For Al3As2P (P3m1), the aim was to find the biaxial strain in the (0001) plane at which the electronic permittivity came to 9.11, to within 0.01. This was done by calculations with PBEsol, using VASP. Calculations could be performed at -0.5, 0, +0.5 and +1 %, and at these settings alone.

At +0.5 %, the first calculation yielded 9.14. As the result lay above the target and the direction was not yet known, a second run was made at −0.5 %. This gave 9.08. By a linear estimate through the last two points, the target lay at about 0.00 %. At 0 %, the nearest setting that could be used, the result was 9.11. The result was therefore close enough to the target of 9.11, and no further runs were made.